This search covers 14 crystals that contain sodium. The target is a maximum zone-centre phonon frequency without LO shift of 253.84 cm⁻¹, within 10.00 cm⁻¹, and each candidate gets its own r2SCAN run in the unnamed plane-wave code.

We already have the volume per atom of every candidate from earlier calculations. The table shows them.

\begin{tabular}{lrr}
\hline
candidate & structure & volume per atom (Å³) \\
\hline
Na3ClO & Pm-3m & 17.82 \\
Na4Cd2CS2 & P4/mmm & 20.67 \\
Na2O & antifluorite & 13.84 \\
Na4HgSb2 & R-3m & 33.73 \\
Na3TaSe4 & I-43m & 26.05 \\
Na4Mg2CS2 & P4/mmm & 20.34 \\
NaSrIn2 & Heusler & 29.76 \\
Cs2NaMoF6 & Fm-3m & 17.24 \\
NaAgTe & P4/nmm & 25.64 \\
Na2GaInS4 & I-4 & 24.62 \\
NaIn2 & P6\_3/mmc & 26.40 \\
NaSiSn & P4/nmm & 26.49 \\
Na2Al2SeS3 & C2 & 23.37 \\
Na3N & ReO3 type & 26.10 \\
\hline
\end{tabular}

Earlier results show a trend for crystals that contain sodium. A larger volume per atom usually comes with a lower maximum zone-centre phonon frequency without LO shift. We choose candidates with this in mind.

For Na2GaInS4, the first candidate, the maximum zone-centre phonon frequency without LO shift is 355.57 cm⁻¹. This is too high, so we pick a crystal with a larger volume per atom: NaSrIn2, at 29.76 Å³. It gives 148.79 cm⁻¹. A line through the last two points suggests a volume per atom of roughly 27.15 Å³. Among those left, NaSiSn is closest at 26.49 Å³ and gives 252.51 cm⁻¹. This crystal is the one we were looking for.